Question: which of 11 films with (11-20) faces has an ionisation energy of 5.5 eV, within 0.1 eV? The ionisation energy is calculated for one candidate at a time with PBE in GPAW. The crystal structures had been relaxed with PBEsol before these calculations. Known values of the band gap, from earlier calculations, are as follows.

\begin{tabular}{lrrr}
\hline
candidate & crystal structure & film & band gap (eV) \\
\hline
Cd2AsCl(11-20) & P3m1 & 8.9 Å & 0.74 \\
ZnBeS2(11-20) & R3m & 9.0 Å & 2.69 \\
Ga2AsN(11-20) & P3m1 & 7.1 Å & 0.65 \\
MgSiAs2(11-20) & – & 10 Å, As at the surface & 0.43 \\
Zn5Si5Te2C5S3(11-20) & – & 8 Å, Te at the surface & 0.65 \\
GaAlP2(11-20) & R3m & 7.7 Å & 1.33 \\
AlInCO(11-20) & P3m1 & 3.4 Å & 0.51 \\
AlInP2(11-20) & P3m1 & 6.0 Å & 1.17 \\
CdS(11-20) & wurtzite & 12.4 Å & 1.70 \\
Zn2TeS(11-20) & P3m1 & 4.0 Å & 3.22 \\
GaInAsP(11-20) & – & 8 Å, As at the surface & 1.47 \\
\hline
\end{tabular}

For films with (11-20) faces, earlier results link a larger band gap to a higher ionisation energy in most cases. The choice of candidates follows that trend.

1. Run 1: Ga2AsN(11-20), with 4.9 eV.
2. That is too low, so a crystal with a larger band gap is next: CdS(11-20), with a band gap of 1.70 eV. It gives 6.1 eV.
3. The next choice follows a straight line through the last two results, which reaches the target at a band gap near 1.18 eV. Nearest remaining is AlInP2(11-20) (1.17 eV), with 5.5 eV.

That matches the target of 5.5 eV, and the search ends after three runs.